### Screening crystals that contain aluminium by band gap

Which of 8 crystals that contain aluminium has a band gap of 2.20 eV, within 0.09 eV? Band gap is calculated one candidate at a time with PW91 in SIESTA.

Each candidate already has a calculated volume per atom, listed below.

```
candidate,structure,volume per atom (Å³)
ZrAlC2,R-3m,11.7
AlBN2,P3m1,8.4
Al2GaInO6,Cm,11.2
AlP,wurtzite,21.2
Al2Pt,antifluorite,17.8
AlGaInN3,P3m1,12.9
AlGaInSb3,Imm2,32.5
AlP2,P6/mmm,16.2
```

The choice is guided by earlier results for crystals that contain aluminium: where the volume per atom is larger, the band gap is mostly smaller.

Run 1 is Al2Pt, with band gap at 0.00 eV. The result is too low, so AlBN2 follows, its volume per atom smaller at 8.4 Å³. Result 4.29 eV. Linear estimate from the last two results: volume per atom about 13.0 Å³. Closest remaining is AlGaInN3, at 12.9 Å³, giving 0.73 eV. The last two results, joined by a straight line, reach the target at a volume per atom of approximately 11.0 Å³. The next candidate is therefore Al2GaInO6 (11.2 Å³), giving 2.24 eV. It is within tolerance, so this is the crystal sought.